We search 10 crystals of space group P6/mmm for a maximum zone-centre phonon frequency without LO shift of 189.0 cm⁻¹, allowing a tolerance of 20.0 cm⁻¹. Each candidate is treated individually with UPET at the PET-OMat-S level. Earlier calculations provide the bulk modulus for every candidate, as summarised in the following table.

| candidate | bulk modulus (GPa) |
|---|---|
| Ta | 185.9 |
| ThRu3Si2 | 194.1 |
| LiCu2 | 82.2 |
| CaHfPt10 | 188.4 |
| LaRu3Pb2 | 120.1 |
| TbYZn4 | 63.9 |
| LuPt5 | 186.3 |
| ZrB2 | 226.5 |
| Mg2WB6 | 192.9 |
| PrRu3C2 | 239.6 |

The choice of the next candidate is informed by earlier results for crystals of space group P6/mmm, in which the maximum zone-centre phonon frequency without LO shift tends to be higher where the bulk modulus is higher.

The search starts with ThRu3Si2, which gives 425.5 cm⁻¹. The result being too high, the search proceeds to LaRu3Pb2, whose bulk modulus of 120.1 GPa is lower. It returns 219.1 cm⁻¹. This result is too high, so a crystal with a lower bulk modulus is chosen next: LiCu2, with a bulk modulus of 82.2 GPa. It gives 344.2 cm⁻¹. For LiCu2, the value departed from the target against expectation, so the bulk modulus alone does not determine the outcome. The search proceeds nonetheless. With the result too high, TbYZn4 is selected for its lower bulk modulus (63.9 GPa). Its calculated value is 191.4 cm⁻¹. Its result meets the target of 189.0 cm⁻¹, so this is the crystal that was looked for.